The question was which of 11 crystals of space group R3 would give a band gap of 2.521 eV, with a tolerance of 0.100 eV. Candidates were calculated one after the other with WC in Quantum ESPRESSO. All structures used here had first been relaxed with PBEsol.

For all candidates, the mean atomic mass was available in advance, as listed in the following table.

```
candidate,mean atomic mass (u)
Ti2CdNiO6,36.28
ScAl2InO6,30.97
ScAl2InSe6,68.76
LaFe2RuO6,44.77
NaLiNb2O6,31.17
Ti2MnSnO6,36.54
ScAl2InS6,40.61
Na5Li3HfO6,27.35
ScGa2InO6,39.52
TiFe2BiO6,46.45
Li2TaVO6,34.18
```

Earlier results for crystals of space group R3 showed that those with a higher mean atomic mass mostly had a smaller band gap, and this guided the choice of candidates.

1. TiFe2BiO6 was taken first, and its band gap came out at 0.000 eV.
2. That was too low, so a crystal with a lower mean atomic mass came next: Na5Li3HfO6, whose mean atomic mass was 27.35 u. It gave 3.144 eV.
3. A straight line through the last two results put the target at a mean atomic mass of about 31.13 u. Of the candidates left, NaLiNb2O6 came nearest, at 31.17 u, and it gave 3.145 eV.
4. NaLiNb2O6 did not follow the rule of thumb, and its result ended further from the target. The mean atomic mass therefore did not fully decide the outcome, and we carried on. Since the value was too high, the next candidate had a higher mean atomic mass. This was Ti2MnSnO6, with a mean atomic mass of 36.54 u, and it gave 1.236 eV.
5. A linear estimate from the last two results placed the target near a mean atomic mass of 32.93 u. The closest remaining candidate was Li2TaVO6 (34.18 u), which gave 2.464 eV.

This crystal met the requirement, and no further candidates were checked.